### Crystals of two elements screened by minimum direct gap

We seek, among 8 crystals of two elements, one whose minimum direct gap is 5.782 eV within 0.200 eV, calculating the minimum direct gap of one candidate at a time with LAK in VASP. Before these calculations, the structures had been relaxed with PBEsol.

Already available for all candidates is the mean atomic mass:

```
candidate  structure  mean atomic mass (u)
Nb2O5           Cmmm                 37.97
GeO2        P4_12_12                 34.88
Ta2O5           Pbam                 63.13
InF3            P321                 42.95
PdS         P4_2/mmc                 69.24
SiO2          C222_1                 20.03
FeS2            Pa-3                 39.99
Si3Sn           Fmm2                 50.74
```

Earlier results for crystals of two elements show that those with a higher mean atomic mass mostly have a smaller minimum direct gap. This guides the choice among the candidates.

First, PdS. Result: 0.228 eV. Too low, so a crystal with a lower mean atomic mass is next: GeO2, with mean atomic mass 34.88 u. It gives 3.902 eV. Too low. Next candidate, lower in mean atomic mass: SiO2 (20.03 u), with 5.888 eV. SiO2 meets the target with 5.888 eV, after three runs.